## Finding the strain along [0001] under uniaxial stress that gives TiVCN (R3m) a chosen volume per atom

For TiVCN (R3m), the question is at which strain along [0001] under uniaxial stress the volume per atom reaches 9.42 Å³, within 0.01 Å³. Calculations with r2SCAN in VASP answer it one run at a time. Only the following settings can be computed: -1.2, 0, +1.2 and +2.4 %.

Starting at 0 %, the calculation returns 9.29 Å³.

It is known that stretching a crystal usually gives it more volume. Because the result obtained so far is too low, the next run uses +2.4 %, and it yields 9.42 Å³. This result is within the tolerance, which brings the search to an end.